Target: a refractive index of 2.184, within 0.030. Candidates: 14 crystals that contain tin. Method: PBE in VASP 6.6.1, one candidate per run. The table lists the band gap of each candidate, taken from earlier calculations.

| candidate | structure | band gap (eV) |
|---|---|---|
| HfSnO4 | P-4m2 | 1.76 |
| K2SnH6O6 | R-3 | 3.65 |
| Si3SnO8 | P3 | 3.31 |
| ZrSnO4 | Cmmm | 2.01 |
| Ba2SnO4 | Pbam | 1.98 |
| ScTaSn2O6 | Pmm2 | 1.65 |
| SrTi2SnO6 | P4mm | 1.19 |
| SrTi2SnO6 | P4/mmm | 1.56 |
| HfSnO4 | P-42_1m | 2.37 |
| CdMoSnO6 | P312 | 1.86 |
| Ba3ZrSn2O9 | P4/mmm | 1.24 |
| Sr3Ti2SnO9 | P4/mmm | 1.83 |
| Ba4TiSn3O12 | Im-3m | 1.92 |
| SnO2 | P6_222 | 1.80 |

Earlier results for crystals that contain tin show that a larger band gap mostly goes with a lower refractive index. This guides the choice. The search begins with Ba4TiSn3O12, which gives 2.262. Since the value is too high, we try ZrSnO4. Its band gap of 2.01 eV is larger. The result is 2.177. This is the crystal sought. In total, two runs were made.